**Finding the strain along [0001] under uniaxial stress that gives ScCuS2 (P3m1) the wanted mean nearest-neighbour distance**

For ScCuS2 (P3m1), I'm looking for the strain along [0001] under uniaxial stress that gives a mean nearest-neighbour distance of 2.325 Å ± 0.001 Å, using PET-OMat-S+D3(BJ) in UPET. For this check, the available settings are -0.8, 0, +0.8 and +1.6 %, so the answer has to come from one of those.

The first calculation, at 0 %, gives 2.322 Å.

The value so far is too low. Since stretching a crystal usually moves its atoms apart, the next run goes to +1.6 %, which gives 2.329 Å.

The last two runs, joined by a straight line, hit the target at roughly +0.69 %. +0.8 % is the nearest setting I can use, and it gives 2.325 Å.

Close enough to the target of 2.325 Å. Done after three runs.